At which biaxial strain in the (001) plane does the mean nearest-neighbour distance of Ti3NbO8 (C2/m) come to 1.998 Å, within 0.002 Å? We settle this by calculations with PBE in VASP 6.6.1. Calculations are available only at the following settings: -2.4, -1.2, 0, +1.2 and +2.4 %.

The first run, at 0 %, gives 1.985 Å. With the result too low, we can rely on a simple physical fact: stretching a crystal usually moves its atoms apart. The setting that this suggests next is +2.4 %, and it gives 2.004 Å. Following a straight line through the previous two results leads to about +1.6 %, so the next run is at +1.2 %. It gives 1.994 Å. The search ends without a match. The target of 1.998 Å lies between the results for +1.2 % and +2.4 %, two neighbouring settings, yet neither is close enough. Of the two, +1.2 % comes nearest, with 1.994 Å. Interpolating linearly between them places the target at roughly +1.7 %.